At which biaxial strain in the (010) plane does the density of SiGeO4 (C2) come to 2.642 g/cm³, within 0.008 g/cm³? Calculations with PBE in VASP are used to answer this. Calculations are available only at the following settings: 0, +1, +2 and +3 %.

The first run, at 0 %, gives 2.797 g/cm³. As the result to date is too high, and because stretching a crystal usually lowers its density, the search moves to +1 %. This gives 2.746 g/cm³.

Drawing a straight line through the last two results gives about +3.0 % for the target. The run is made at +3 %, the nearest available setting, and yields 2.645 g/cm³. This value is acceptable, being within the tolerance, and the search concludes with three runs in all.